Which crystal fits? A target density among crystals of space group C2/m

Which of 12 crystals of space group C2/m has a density of 6.1 g/cm³, within 0.2 g/cm³? We calculate the density for one candidate at a time. Each run uses PBEsol in VASP 6.6.1.

The table below lists the candidates with their known mean atomic mass.

\begin{tabular}{lr}
\hline
candidate & mean atomic mass (u) \\
\hline
TaAs2 & 110.26 \\
Mg2HgC3N6 & 30.77 \\
Y2Hf2O7 & 58.80 \\
Zr3Hf2Ti2N7 & 58.89 \\
AuPd3Sn4 & 123.88 \\
Al4Co3 & 40.68 \\
NaAl3Ag2O6 & 34.64 \\
KCO2 & 20.78 \\
InAg & 111.34 \\
Mg3CdO4 & 31.17 \\
TiAl & 37.42 \\
Co3Ni2 & 58.84 \\
\hline
\end{tabular}

For crystals of space group C2/m, earlier results link two properties. A higher mean atomic mass mostly comes with a higher density. We pick candidates with this in mind.

We begin with Zr3Hf2Ti2N7, which gives 8.9 g/cm³.

Too high. We move to a lower mean atomic mass and choose KCO2 (20.78 u). The result is 2.3 g/cm³.

Draw a straight line through the last two points. It meets the target at a mean atomic mass of about 42.72 u. We take Al4Co3, with 40.68 u, which gives 4.9 g/cm³.

A straight line through the last two results puts the target at a mean atomic mass of about 49.86 u. Of the remaining candidates, Y2Hf2O7 comes nearest, with 58.80 u. It gives 6.1 g/cm³.

This is the crystal we were looking for. The search stops here.